# Selecting from crystals of space group Fmmm by mean nearest-neighbour distance

Which of 10 crystals of space group Fmmm has a mean nearest-neighbour distance of 2.395 Å, within 0.010 Å? We calculate the mean nearest-neighbour distance for one candidate at a time, with PBEsol in VASP 6.6.1.

For all candidates the mean atomic mass is known in advance. Here it is:

```
candidate  mean atomic mass (u)
TiW6                      164.4
WMo6                      108.5
TiMo6                      89.1
LaTaN2O                    72.8
TiW4                      156.6
ZrWC                       95.7
Nb2Mo5                     95.1
GaInTeSe                   97.8
Fe3Ni2                     57.0
TiMo2                      79.9
```

We draw on earlier results for crystals of space group Fmmm. In these, a higher mean atomic mass mostly means a larger mean nearest-neighbour distance. That steers the choice.

Candidate one is GaInTeSe. The calculation gives 2.700 Å. Above the target. Next comes Fe3Ni2, with a lower mean atomic mass of 57.0 u. It gives 2.401 Å. Fe3Ni2 meets the target with 2.401 Å. The search takes two runs.